## Determination of the biaxial strain in the (001) plane required for a target density in Ti6CN5 (P2/m)

For Ti6CN5 (P2/m), the biaxial strain in the (001) plane required to bring the density to 5.38 g/cm³, within 0.01 g/cm³, was established by a series of GFN1-xTB calculations with tblite. Only the settings 0, +0.8, +1.6 and +2.4 % could be sampled in the calculations.

At 0 %, a value of 5.49 g/cm³ was obtained. The value obtained so far was too high. Since stretching a crystal usually lowers its density, the search moved to +0.8 %, which gave 5.43 g/cm³. A linear estimate based on the last two results places the target near +1.47 %. The closest available setting is +1.6 %, at which 5.38 g/cm³ was obtained. This is within the tolerance, and the search was therefore ended.